The target was an isotopically pure lattice thermal conductivity at 300 K of 7.75 W/(m K), within 0.30 W/(m K), among 11 crystals that contain scandium. Calculations used PET-OMAD-S+D3(BJ) in UPET 0.3.1, one candidate at a time.

Earlier calculations had already given the transverse speed of sound for every candidate. These values are shown in the table.

```
candidate,transverse speed of sound (km/s)
Y3Sc2InN6 (P-3m1),4.42
Sc2AlInN4 (C2/m),4.85
Sc2GaIn2N5 (R3m),3.85
Sc2AlIn2N5 (R3m),4.31
Sc2Ga3InN6 (P-3m1),4.10
YSc2In2N5 (R3m),4.11
ScInN2 (I4_1/amd),4.18
YSc2InN4 (C2/m),4.46
Y2ScGaN4 (R3m),3.83
Sc2Al3InN6 (P-3m1),5.44
ScAl2GaN4 (R3m),5.71
```

The choice of candidates followed a trend seen in earlier results for crystals that contain scandium: where the transverse speed of sound was higher, the isotopically pure lattice thermal conductivity at 300 K was mostly higher as well.

1. The first candidate was Y2ScGaN4, with a calculated isotopically pure lattice thermal conductivity at 300 K of 5.95 W/(m K).
2. Below target, so the search moved to a higher transverse speed of sound: ScInN2 (4.18 km/s) gave 10.88 W/(m K).
3. The last two results, joined by a straight line, pointed to a transverse speed of sound of about 3.96 km/s. Among the remaining crystals, Sc2GaIn2N5 was closest at 3.85 km/s, giving 6.76 W/(m K).
4. From the last two points, a straight line gave about 3.93 km/s for the transverse speed of sound at the target. Sc2Ga3InN6, with 4.10 km/s, was nearest among those left and gave 7.81 W/(m K).

This was the crystal sought, and the search for 7.75 W/(m K) ended after four runs.